The density of La4Y2O9 (R3) should come to 6.45 g/cm³ (tolerance 0.01 g/cm³). The biaxial strain in the (0001) plane is varied, and each setting is calculated with PBEsol in Quantum ESPRESSO 7.5. We can set up runs at -1, -0.5, 0, +0.5 and +1 % and at no other setting.

The first setting tried is −1 %, which gives 6.48 g/cm³.
Stretching a crystal usually lowers its density. With the value too high, that points to −0.5 % as the next setting. Result: 6.45 g/cm³.
Target reached, and the search ends after two runs.